### Screening of selenium-doped crystals for a target maximum gap near the Fermi level

Target: a maximum gap near the Fermi level of 3.78 eV, within 0.10 eV, among 9 selenium-doped crystals. Each candidate is calculated separately with HISS in the unnamed code.

For each candidate, the distance to the site's neighbours from earlier calculations is as follows.

| candidate | crystal structure | defect | mean distance to neighbours (Å) |
|---|---|---|---|
| Ag2HgGeTe3S | Cm | Se-doped, cell of 32 atoms | 2.5401 |
| SiO2 | I-42d | Se-doped, cell of 24 atoms | 2.2246 |
| MgWO4 | P2/c | Se-doped, cell of 24 atoms | 2.2706 |
| GeO2 | Pbcn | Se-doped, cell of 24 atoms | 1.9804 |
| Ba2LaRuO6 | P-1 | Se-doped, cell of 40 atoms | 2.3886 |
| Cu2ZnSnS4 | I-42m | Se-doped, cell of 32 atoms | 2.6432 |
| TiO2 | P4_2/mnm | Se-doped, cell of 48 atoms | 2.3948 |
| Na3InP2O8 | C2/m | Se-doped, cell of 42 atoms | 2.1608 |
| ZnAl2O4 | spinel | Se-doped, cell of 28 atoms | 2.2970 |

The selection uses a trend seen in earlier results for selenium-doped crystals: a larger distance to the site's neighbours mostly comes with a smaller maximum gap near the Fermi level. The search begins with Se-doped Ba2LaRuO6, for which the calculated maximum gap near the Fermi level is 2.69 eV. This is too low, so a crystal with a smaller distance to the site's neighbours is next: Se-doped MgWO4, with a distance to the site's neighbours of 2.2706 Å. It gives 3.44 eV. Linear estimate from the last two points: target at a distance to the site's neighbours of about 2.2171 Å. Closest remaining candidate: Se-doped SiO2, at 2.2246 Å. Result: 6.18 eV. The closest result was that of Se-doped MgWO4, 3.44 eV. By the computed values and the search rule, the wanted distance to the site's neighbours lies between 2.2246 Å and 2.2706 Å. The list of untried candidates contains none in this range, and the search ends here without a match.